Which of the tin-doped crystals that contain antimony has the wanted substitution energy

Which of these 10 tin-doped crystals that contain antimony has a substitution energy of 0.868 eV, within 0.030 eV? We find out by calculating one candidate after another with PBE in the unnamed plane-wave code. For every candidate, the change in volume per atom is available from earlier calculations. They are listed below.

\begin{tabular}{lrrr}
\hline
candidate & crystal structure & defect & change in volume (\%) \\
\hline
Cs3Sb2Br9 & P-3m1 & Sn-doped, cell of 28 atoms & -0.744 \\
GaInSbAs & R3m & Sn-doped, cell of 28 atoms & -0.289 \\
CrSb2 & Pnnm & Sn-doped, cell of 24 atoms & -0.196 \\
Ag3SbS3 & R3c & Sn-doped, cell of 42 atoms & -1.032 \\
Al2Ga2InSb5 & R3m & Sn-doped, cell of 40 atoms & -0.119 \\
La4BiSb & I4mm & Sn-doped, cell of 30 atoms & 0.417 \\
Al4SbAsP2 & Pm & Sn-doped, cell of 32 atoms & 1.487 \\
Na3SbSeS3 & R3m & Sn-doped, cell of 32 atoms & -1.119 \\
InSb & Cmcm & Sn-doped, cell of 24 atoms & -0.338 \\
InB3Sb2P2 & R3m & Sn-doped, cell of 32 atoms & 0.203 \\
\hline
\end{tabular}

In earlier results for tin-doped crystals that contain antimony, change in volume per atom and substitution energy mostly rise together: a larger change in volume per atom, a higher substitution energy. That tells us where to look. First candidate: Sn-doped Cs3Sb2Br9. Its substitution energy comes out at 0.006 eV. Since that is too low, we pick a crystal with a larger change in volume per atom, namely Sn-doped La4BiSb at 0.417 %. It gives 0.884 eV. This crystal meets the condition, and the search ends here.